For CsRbO (half-Heusler), the question is at which biaxial strain in the (001) plane the maximum zone-centre phonon frequency without LO shift reaches 158.6 cm⁻¹, within 0.6 cm⁻¹. Calculations with PBEsol in VASP answer it one run at a time. It helps to keep in mind that the calculations cover just -1.5, -1, -0.5 and 0 %, and nothing beyond these settings.

Starting at 0 %, the calculation returns 155.0 cm⁻¹. The first run already used a setting at one end of the available range, and its result came out too low. That leaves only settings on one side to try, so the next run uses -1 %. It gives 162.9 cm⁻¹. The last two points, joined by a straight line, suggest about -0.46 %. So the next run is at -0.5 %, the nearest setting, with a result of 158.8 cm⁻¹. This is close enough to the target of 158.6 cm⁻¹, so the search stops after three runs.